At what share of Ge replaced by Si does PdWGe (P-62m) attain a mean nearest-neighbour distance of 2.43 Å, to within 0.01 Å? Calculations with PBEsol in GPAW are used to answer this. Within this study, a crystal can be evaluated at 0, 33.3, 66.7 and 100 % only.

Starting at 0 %, one obtains 2.47 Å. The first run used the extreme setting, and the value it gave is too high. Only settings on one side of the range remain, so 66.7 % is tried next. It gives 2.45 Å.

The last step moved in the right direction but not far enough. The next run is therefore made further on, at 100 %, and gives 2.42 Å. The result lies within the tolerance, so the search is concluded.